To find the pressure that brings the mean nearest-neighbour distance of Re3B (Cmcm) to 2.2252 Å (within 0.0007 Å), I ran a series of PBE calculations with VASP. The settings available are 0, 3, 6 and 9 GPa. No other values can be run.

The run at 0 GPa is the starting point, and it yields 2.2354 Å. At this point the result is too high. The physics helps here: pressure usually brings the atoms closer together. So 3 GPa is the sensible next step, and it returns 2.2304 Å. Fitting a straight line to the last two runs suggests 6.1 GPa. The closest setting on offer is 6 GPa, and the result is 2.2256 Å. That is within the tolerance, so the search stops here.